Here it is shown how one of 13 crystals that contain calcium can be found with an effective electron mass within 0.030 mₑ of 1.318 mₑ. Each calculation is made with SCAN in VASP and covers a single candidate. A different method, PBE, had been used to relax the crystal structures before these calculations were made. Before the search is started, the known values of band gap for the candidates are listed, taken from earlier calculations.

| candidate | structure | band gap (eV) |
|---|---|---|
| BaCaSn2O6 | P4mm | 1.24 |
| Ca2ZrHfO6 | R3m | 4.21 |
| BaCaHf2O6 | P4/mmm | 4.08 |
| CaCO3 | Pnma | 5.37 |
| Ca3Zr2O7 | I4/mmm | 3.60 |
| Ca2Mg4Bi3As | Cm | 0.67 |
| CaSnBi2O6 | R-3 | 3.01 |
| CaMgSO | Pmmm | 0.90 |
| Ca2ZrSnO6 | P4/mmm | 3.21 |
| SrCaZr2O6 | Cmmm | 3.78 |
| BaCaHf2O6 | P4mm | 3.91 |
| Ca2ZrHfO6 | P4mm | 4.07 |
| Ca2Bi2O5 | P2_1/c | 2.22 |

Earlier results for crystals that contain calcium show that those with a larger band gap mostly have a larger effective electron mass. This is used to guide the choice of the next candidate.

1. First, BaCaHf2O6 (P4mm) is calculated, and a value of 0.567 mₑ is found.
2. The result lies below the target. For this reason Ca2ZrHfO6 (R3m) is taken next, as its band gap is larger (4.21 eV). A value of 0.473 mₑ is obtained.
3. The result for Ca2ZrHfO6 (R3m) has moved away from the target, against the rule of thumb. So band gap is not all that counts, and the search is continued. A larger band gap should bring the value up, so CaCO3 is chosen, with 5.37 eV. Its result is 1.298 mₑ.

The target, 1.318 mₑ, is met within the tolerance, so the search ends with this crystal after three runs.